For 13 crystals that contain oxygen, the mean nearest-neighbour distance is computed candidate by candidate with PBE in VASP until one reaches 1.695 Å within 0.030 Å. Known values of mean atomic mass for all candidates are as follows.

| candidate | mean atomic mass (u) |
|---|---|
| ZrTi2NbO8 (P-1) | 34 |
| Na2ScTa2O8 (P4/mmm) | 45 |
| Cs3K3Br2O2 (Fmmm) | 71 |
| MoTeSO9 (Amm2) | 33 |
| HfTiGe2O6 (P4/mmm) | 47 |
| MnZnSO (P3m1) | 42 |
| InAg3O2 (Pmma) | 78 |
| MgHg3O4 (P3m1) | 86 |
| MgNb2Pb3O9 (P-3m1) | 65 |
| Ba4SrO5 (I4/mmm) | 72 |
| LuY2Bi3O9 (P31m) | 75 |
| Co2NiPdO4 (P2/m) | 43 |
| LaHfNO2 (Pmma) | 73 |

The selection is guided by earlier results for crystals that contain oxygen: in these, mean atomic mass and mean nearest-neighbour distance mostly increase together.

The search starts with Ba4SrO5: 2.684 Å. This is above the target, so the next candidate has a lower mean atomic mass: MoTeSO9, with a mean atomic mass of 33 u. It gives 1.707 Å. The crystal therefore matches the target of 1.695 Å within tolerance, after two runs.